Among 17 crystals that contain selenium, one with a band gap of 1.196 eV, within 0.060 eV, is sought. The band gap is obtained with HSE06@PBE in GPAW 26.7.0, one candidate per run. Before the present calculations, each structure was relaxed with PBE+D3(BJ). Each candidate's mean atomic mass is known beforehand and is given in the table below.

```
candidate              mean atomic mass (u)
Ga7InSe4S4 (Cm)                        65.4
PtSnSe2S2 (P-3m1)                      89.3
As2SeSCl2 (P2_1/m)                     55.3
InBi2SbTe3Se3 (Cm)                    127.4
GaIn3Se4 (P2_1/m)                      91.3
Bi2Sb2Se3S3 (Pm)                       99.5
Sn5SeS9 (P3m1)                         64.1
Mo3SnSe3S5 (P3m1)                      67.0
Al6Ga2Te2Se3S3 (P3m1)                  55.6
ZrSeS (P2_1/m)                         67.4
Ga4SeS3 (P-6m2)                        56.8
In6Te2SeS3 (Cm)                        93.3
Al2Se3 (P-3m1)                         58.2
Ga4Te2SeS (Cm)                         80.6
SiSe2 (Ibam)                           62.0
Mo4Se5S3 (Pm)                          72.9
Al3Ga5Se6S2 (P3m1)                     60.5
```

The candidates are crystals that contain selenium. For such crystals that contain selenium, earlier results link a higher mean atomic mass with a smaller band gap in most cases. The choice relies on this link.

For the first candidate, GaIn3Se4, the band gap comes out as 1.033 eV. The result is too low, so the next candidate has a lower mean atomic mass: PtSnSe2S2, at 89.3 u. It gives 0.771 eV. The value for PtSnSe2S2 went the wrong way, which shows that mean atomic mass does not fully determine the result. The search continues. Since the value is below the target, a crystal with a lower mean atomic mass is chosen next. This is Mo4Se5S3 (72.9 u), which gives 1.186 eV. This crystal is the one that was looked for, and the search ends here.